For 13 crystals of space group Cmmm that contain oxygen, PBEsol calculations in the unnamed plane-wave code determine the minimum direct gap one crystal at a time until one matches 1.943 eV within 0.070 eV.

Each candidate already has a formation energy from earlier calculations. The table collects these values.

| candidate | formation energy (eV/atom) |
|---|---|
| Hf3GeO8 | −3.02 |
| Ba3Ti2SnO9 | −2.92 |
| Ba2CaSn3O9 | −2.25 |
| GeSnO4 | −1.70 |
| SrZn2O3 | −1.72 |
| ScTaO4 | −3.21 |
| MgZnO2 | −2.04 |
| Ti2SnPb3O9 | −2.05 |
| HfSnO4 | −2.62 |
| BaSrZr2O6 | −3.36 |
| TaSbO4 | −2.07 |
| Nb2O5 | −2.69 |
| HfTi2Pb3O9 | −2.42 |

The search draws on a trend from earlier results: crystals of space group Cmmm that contain oxygen with a higher formation energy mostly have a smaller minimum direct gap. The first candidate is Ti2SnPb3O9, with a minimum direct gap of 2.383 eV. Too high, so we choose GeSnO4, whose formation energy is higher at −1.70 eV/atom. Its result is 0.956 eV. The last two results, joined by a straight line, point to a formation energy of about −1.94 eV/atom. Of the candidates left, MgZnO2 lies closest with −2.04 eV/atom. It gives 1.965 eV. With this result inside the tolerance, the search is complete.